### On the biaxial strain in its plane required for a specified mean nearest-neighbour distance in ZnIn2S4 (single layer)

The question considered here is which biaxial strain in its plane brings the mean nearest-neighbour distance of ZnIn2S4 (single layer) to 2.424 Å, to within 0.003 Å. It is answered by calculations in VASP with PBE. Runs were possible at -2.4, -1.2, 0, +1.2 and +2.4 % only, and the discussion below is confined to these settings.

The search begins at 0 %, where the result is 2.438 Å. At -1.2 %, the calculation gives 2.425 Å. This setting was selected because the preceding value was too high and because stretching a crystal usually moves its atoms apart. This is sufficiently close to the target value of 2.424 Å, and the search ends here.